A search among crystals of space group R-3 for a chosen density

I searched 15 crystals of space group R-3 for a density of 15.667 g/cm³, allowing 0.400 g/cm³. The calculations were made with PET-OMAD-S in UPET, one candidate after another. The table below lists the mean atomic mass of each candidate, which was known beforehand:

```json
[
  {"candidate": "AlInS3", "mean atomic mass (u)": 47.6},
  {"candidate": "MgTiO3", "mean atomic mass (u)": 24.0},
  {"candidate": "Li2TaNbSe6", "mean atomic mass (u)": 76.2},
  {"candidate": "Li2MoGeO6", "mean atomic mass (u)": 27.8},
  {"candidate": "HfPdO3", "mean atomic mass (u)": 66.6},
  {"candidate": "Ta3Nb3GaPt", "mean atomic mass (u)": 135.8},
  {"candidate": "PdPt2Te6", "mean atomic mass (u)": 140.2},
  {"candidate": "HfAg2MoO6", "mean atomic mass (u)": 58.6},
  {"candidate": "CaMgSi2O6", "mean atomic mass (u)": 21.7},
  {"candidate": "Li2TaPO6", "mean atomic mass (u)": 32.2},
  {"candidate": "AlInSe3", "mean atomic mass (u)": 75.7},
  {"candidate": "ZnSiO3", "mean atomic mass (u)": 28.3},
  {"candidate": "TiNbAl10", "mean atomic mass (u)": 34.2},
  {"candidate": "LiBi6Se8", "mean atomic mass (u)": 126.2},
  {"candidate": "ZrTa6", "mean atomic mass (u)": 168.1}
]
```

Earlier results for crystals of space group R-3 show that those with a higher mean atomic mass mostly have a higher density. I used this to guide the choice of candidates.

The search began with HfPdO3, which gave 9.061 g/cm³. To bring the value up, the next crystal needed a higher mean atomic mass. I took ZrTa6, with 168.1 u, and the result was 15.405 g/cm³. This is the crystal sought. The search took two runs in total.